# Tuning the density of BaLiP (P6_3/mmc) by share of Ba replaced by Sr

For BaLiP (P6_3/mmc), the share of Ba replaced by Sr that gives a density of 3.766 g/cm³, within 0.040 g/cm³, is sought with PBEsol calculations in VASP 6.6.1. The search is limited to runs at 0, 25, 50, 75 and 100 %.

The search starts at 0 % and gets 3.931 g/cm³. The first run used the extreme setting and gave a value that is too high, so only settings on one side remain. The next is 50 %, which gives 3.592 g/cm³.

The last two runs, joined by a straight line, point to about 24 %. 25 % is the closest available and gives 3.770 g/cm³. This is within tolerance of the target, 3.766 g/cm³, and the search ends after three runs.